Here the density of ZnS (P6_3mc) should come out at 4.04 g/cm³, within 0.01 g/cm³. The unknown is the biaxial strain in the (0001) plane. We search for it with PET-MAD-S 1.6 runs in UPET. Only a fixed set of settings is allowed: -0.75, 0, +0.75 and +1.5 %.

The first run is at 0 %. It gives 4.13 g/cm³. The result so far is too high. Physics gives a guide here: stretching a crystal usually lowers its density. Following it, we choose +0.75 % and obtain 4.09 g/cm³.

A linear estimate from the last two points puts the target near +1.69 %. We run at +1.5 %, the closest setting on offer, and get 4.04 g/cm³. This is within the tolerance, so the search ends.